The target is a lattice parameter a of 7.7407 Å ± 0.0300 Å for Si2GeN4 (Pm). The pressure is varied, and each setting is evaluated with GFN1-xTB in tblite. Only the settings 0, 5, 10 and 15 GPa can be used for the runs.

At 0 GPa, the first calculation yielded 7.9372 Å. Because pressure usually shortens the lattice parameters, a result that is too high indicates on which side the next setting lies. 10 GPa was therefore run, giving 7.6611 Å. Joining the last two results by a straight line puts the target at roughly 7.1 GPa. At 5 GPa, the nearest available setting, the result was 7.8241 Å. It was found that 7.7407 Å falls between the results for 5 GPa and 10 GPa, which are neighbouring settings, while neither result is within the tolerance. The search was therefore ended without a match. 10 GPa is the closest, at 7.6611 Å. A linear estimate places the target at about 7.6 GPa.